### HfSnO4 (Cmmm): setting the band gap by adjusting the strain along [100] under uniaxial stress

The question was at which strain along [100] under uniaxial stress the band gap of HfSnO4 (Cmmm) reaches 2.19 eV, to within 0.02 eV. I've tried to answer it with PBEsol calculations in VASP 6.6.1. The calculations can only be run at -2.4, -1.2, 0, +1.2 and +2.4 %.

The first run, at 0 %, gave 2.29 eV. Too high, then, though from one point there's no telling which way to go. I therefore did a second run at -2.4 %, which came out at 2.45 eV. A linear estimate from the last two points puts the target at roughly +1.5 %, so the next run was at +1.2 %, the closest available setting, giving 2.22 eV. That was the right direction but not far enough. Continuing to +2.4 % gave 2.14 eV. So the search ends without a match. The target, 2.19 eV, falls between the results for the neighbouring settings +1.2 % and +2.4 %, and neither is within the tolerance. The closest result is 2.22 eV, for +1.2 %. On a straight line between the two, the target would be met at about +1.7 %.